The search is for one of 12 crystals of space group P6/mmm with a longitudinal speed of sound of 5.93 km/s, give or take 0.30 km/s. Each candidate is calculated in turn with PET-OMAD-S in UPET 0.3.1.

From previous calculations, the candidates have these values of volume per atom:

```
candidate  volume per atom (Å³)
SrZn5                    17.773
LaHg2                    25.121
Na2Tl                    27.251
TiB2                      8.374
SrGa2Ir3                 17.366
SrZn3Cu2                 16.672
SrGa2Pt3                 18.029
HfAl3B8                   8.838
LaRu3B2                  13.345
LaCu5                    15.271
VB2                       7.662
CaPd5                    17.496
```

Previous results give us a rule of thumb for crystals of space group P6/mmm. When their volume per atom is larger, their longitudinal speed of sound is mostly lower, and this guides the choice. The first candidate is SrZn3Cu2, with a longitudinal speed of sound of 4.23 km/s. That falls short of the target, which points to a smaller volume per atom. The choice is LaRu3B2, with a volume per atom of 13.345 Å³, and it comes out at 5.75 km/s. This is the crystal we were looking for.